We look for the pressure at which the mean nearest-neighbour distance of SrSnPb2 (P4/mmm) reaches 3.487 Å, within 0.002 Å, and answer this with r2SCAN calculations in GPAW. At present the workflow accepts just the settings 0, 0.5, 1 and 1.5 GPa.

The first result is 3.500 Å, at 0 GPa. The last run leaves the value too high. It is known that pressure usually brings the atoms closer together. Accordingly, the next run takes 1 GPa, giving 3.473 Å.

A straight line through the last two runs reaches the target at about 0.48 GPa. The nearest available setting is 0.5 GPa, and it gives 3.487 Å. The value is close enough to 3.487 Å, so no further runs follow.

The next table summarizes all runs described above, in the order in which we carried them out.

| pressure (GPa) | mean nearest-neighbour distance (Å) |
|---|---|
| 0 | 3.500 |
| 1 | 3.473 |
| 0.5 | 3.487 |